I want to find which of 13 films that contain oxygen has an ionisation energy of 5.43 eV, within 0.10 eV. I calculate the ionisation energy one candidate at a time with PBEsol in VASP 6.6.1. The mean nearest-neighbour distance of each candidate is known from earlier calculations:

```json
[
  {"candidate": "Mg4ZnO5(110)", "crystal structure": "I4/mmm", "film": "6.3 Å", "mean nearest-neighbour distance (Å)": 2.10},
  {"candidate": "ZrTiPb2O6(010)", "crystal structure": "Amm2", "film": "12.0 Å", "mean nearest-neighbour distance (Å)": 2.03},
  {"candidate": "KIO3(11-20)", "crystal structure": "R3m", "film": "6.2 Å", "mean nearest-neighbour distance (Å)": 2.00},
  {"candidate": "ZnSnO3(0001)", "crystal structure": "R-3", "film": "18.7 Å", "mean nearest-neighbour distance (Å)": 2.01},
  {"candidate": "TaVO5(010)", "crystal structure": "P2_1/m", "film": "5.6 Å", "mean nearest-neighbour distance (Å)": 1.78},
  {"candidate": "Y3GaO6(0001)", "crystal structure": "–", "film": "10 Å, Ga at the surface", "mean nearest-neighbour distance (Å)": 2.07},
  {"candidate": "TaNO(001)", "crystal structure": "P2_1/c", "film": "7.7 Å", "mean nearest-neighbour distance (Å)": 1.95},
  {"candidate": "BeO(10-10)", "crystal structure": "wurtzite", "film": "9.3 Å", "mean nearest-neighbour distance (Å)": 1.59},
  {"candidate": "LaLuO3(11-20)", "crystal structure": "P3m1", "film": "5.6 Å", "mean nearest-neighbour distance (Å)": 2.16},
  {"candidate": "Mg3Zn2HgO6(100)", "crystal structure": "C2", "film": "4.9 Å", "mean nearest-neighbour distance (Å)": 1.91},
  {"candidate": "AgAsO2(001)", "crystal structure": "C2", "film": "12.6 Å", "mean nearest-neighbour distance (Å)": 1.90},
  {"candidate": "Y2O3(0001)", "crystal structure": "P-3m1", "film": "17.7 Å", "mean nearest-neighbour distance (Å)": 2.26},
  {"candidate": "MgO(110)", "crystal structure": "rock salt", "film": "4.5 Å", "mean nearest-neighbour distance (Å)": 2.06}
]
```

The choice is guided by earlier results for films that contain oxygen, where a larger mean nearest-neighbour distance has mostly come with a lower ionisation energy.

For Mg3Zn2HgO6(100), the first candidate, I get 5.76 eV. To bring the value down I go to a larger mean nearest-neighbour distance: TaNO(001) at 1.95 Å gives 6.96 eV. The rule of thumb fails for TaNO(001): the result moved away from the target. Clearly the mean nearest-neighbour distance is not all that matters. I keep searching. To bring the value down I go to a larger mean nearest-neighbour distance: LaLuO3(11-20) at 2.16 Å gives 3.95 eV. The last two results define a straight line that reaches the target at a mean nearest-neighbour distance of about 2.06 Å. Of the candidates not yet calculated, MgO(110) (2.06 Å) is closest, and its result is 4.47 eV. Too low, so I move to a smaller mean nearest-neighbour distance and pick KIO3(11-20) (2.00 Å). The result is 6.17 eV. Drawing a straight line through the two most recent results, the target corresponds to a mean nearest-neighbour distance of roughly 2.03 Å. Of the candidates left, ZrTiPb2O6(010) (2.03 Å) is nearest, and its result is 5.49 eV. The result is close enough to 5.43 eV, which makes this the crystal I was after.